**Finding a crystal with a given lattice parameter a among crystals with the spinel structure**

Which of 11 crystals with the spinel structure comes to a lattice parameter a of 8.25 Å, within 0.10 Å, is found by calculating the candidates one after another with MACE-MPA-0 in MACE. Each candidate comes with a known mean atomic mass, as listed here.

\begin{tabular}{lr}
\hline
candidate & mean atomic mass (u) \\
\hline
Y2CdSe4 & 86.6 \\
Mg2SnO4 & 33.0 \\
MgAl2O4 & 20.3 \\
In2CdS4 & 67.2 \\
Ni2CuTe4 & 98.8 \\
CaLu2S4 & 74.0 \\
Co2NiS4 & 43.5 \\
Co2CuTe4 & 98.8 \\
MnIn2O4 & 49.8 \\
CuRh2S4 & 56.8 \\
Co2SiO4 & 30.0 \\
\hline
\end{tabular}

Previous results for crystals with the spinel structure point to a pattern. Those with a higher mean atomic mass tend to have a larger lattice parameter a, and this pattern steers the search.

For Ni2CuTe4, tried first, the lattice parameter a is 10.86 Å. This is too high, so the next candidate should have a lower mean atomic mass: Co2NiS4, with 43.5 u. It gives 9.36 Å. The last result lies above the target, which calls for a lower mean atomic mass. The candidate Co2SiO4, at 30.0 u, yields 8.24 Å. The target of 8.25 Å has now been reached closely enough, and this crystal ends the search after three runs.